At what share of Sc replaced by In does Sc3AlN4 (Pmmm) reach a lattice parameter c of 6.4904 Å, to within 0.0100 Å? Calculations with PBE in VASP can settle this. For this one, runs can be done at 0, 33.3, 66.7 and 100 % and nowhere in between.

The first run, at 33.3 %, gives 6.3423 Å. This falls short of the target. To find out which way to move, the next run is at 100 %, and it comes out at 6.4969 Å.

That meets the target within the tolerance, and the search ends here. Interpolated between the runs, the setting for exactly 6.4904 Å is about 97.2 %.